**Screening films that contain gallium by ionisation energy**

Among 8 films that contain gallium, we search for one whose ionisation energy is 4.98 eV within 0.02 eV. The candidates are calculated one by one with AM05, using SIESTA. All structures used here were first relaxed with PBE. For each candidate, the band gap from earlier calculations is listed here.

| candidate | crystal structure | film | band gap (eV) |
|---|---|---|---|
| AlGa4As5(010) | Cm | 6.1 Å | 0.368 |
| GaAl3N4(010) | Cm | 7.9 Å | 2.458 |
| Ga2BiP(11-20) | R3m | 8.4 Å | 0.733 |
| AlGaSbAs(11-20) | R3m | 6.4 Å | 0.179 |
| AlGaIn2N4(010) | Cm | 6.7 Å | 1.092 |
| Al2GaP3(11-20) | P3m1 | 5.8 Å | 0.404 |
| GaInP2(11-20) | P3m1 | 8.1 Å | 1.720 |
| Ga2InSbAs2(11-20) | P3m1 | 6.4 Å | 0.452 |

In films that contain gallium, as earlier results show, the ionisation energy is mostly higher when the band gap is larger. This served as our guide in the search.

Our first candidate, AlGaIn2N4(010), gives an ionisation energy of 5.34 eV.

Since the value is too high, the next choice is Al2GaP3(11-20), with a smaller band gap of 0.404 eV. Its result is 5.34 eV.

Too high, so we move to a smaller band gap. The candidate AlGaSbAs(11-20) has 0.179 eV and gives 4.80 eV.

A linear estimate from the last two results gives a band gap of about 0.254 eV. The closest remaining candidate is AlGa4As5(010), at 0.368 eV. It gives 4.98 eV.

Since this crystal meets the target, we stop here.